### Search among crystals of space group Fddd for a target maximum zone-centre phonon frequency without LO shift

Objective: identify which of 9 crystals of space group Fddd has a maximum zone-centre phonon frequency without LO shift of 417.7 cm⁻¹, within 5.0 cm⁻¹. The maximum zone-centre phonon frequency without LO shift is calculated for one candidate at a time with PET-MAD-S 1.6 in UPET 0.3.1. For each candidate, the mean nearest-neighbour distance from earlier calculations is as follows.

```
candidate  mean nearest-neighbour distance (Å)
HfSi2                                     2.63
VSi2                                      2.45
Al2Ru                                     2.57
NbSi2                                     2.56
Rb2Pd3Te4                                 2.92
ZrSi2                                     2.65
K2AgSbS4                                  2.62
TaSi2                                     2.55
TiSi2                                     2.52
```

The choice is guided by earlier results for crystals of space group Fddd: in these, the maximum zone-centre phonon frequency without LO shift is mostly lower where the mean nearest-neighbour distance is larger.

Run 1, ZrSi2: 347.9 cm⁻¹. To raise the result, TaSi2 is chosen, whose mean nearest-neighbour distance is smaller (2.55 Å). Its value is 418.6 cm⁻¹. This crystal is the one sought, and the search ends.